The aim is to find, among 15 crystals of space group I4mm, a crystal whose formation energy is within 0.08 eV/atom of −2.10 eV/atom. Each candidate is calculated in turn with PBE in the unnamed plane-wave code.

Previously calculated mean nearest-neighbour distances of the candidates are given in the table below.

| candidate | mean nearest-neighbour distance (Å) |
|---|---|
| GaInSbN3 | 2.16 |
| Zr2Hf2Si4SeS3 | 2.62 |
| VWO5 | 1.83 |
| Zr2Hf2Si4Se3S | 2.65 |
| Sr4Sn2BiSbP4 | 2.69 |
| ZrNbWN3 | 2.17 |
| Cs2HgPdICl5 | 2.70 |
| CuRh2Mo2 | 2.69 |
| ZrNbAlN3 | 2.09 |
| ZrHfCrN3 | 2.13 |
| AlCuAg | 2.62 |
| SrVZnO4 | 1.93 |
| SrMgVO4 | 1.97 |
| HfPdBi | 2.92 |
| LaNi2SiBi | 2.54 |

For crystals of space group I4mm, earlier results indicate that the formation energy is mostly higher where the mean nearest-neighbour distance is larger. This guides the choice.

For the first candidate, LaNi2SiBi, the formation energy is −0.56 eV/atom.

Being too high, the result calls for a smaller mean nearest-neighbour distance. SrVZnO4, with 1.93 Å, gives −2.06 eV/atom.

After two runs, SrVZnO4 meets the target with −2.06 eV/atom.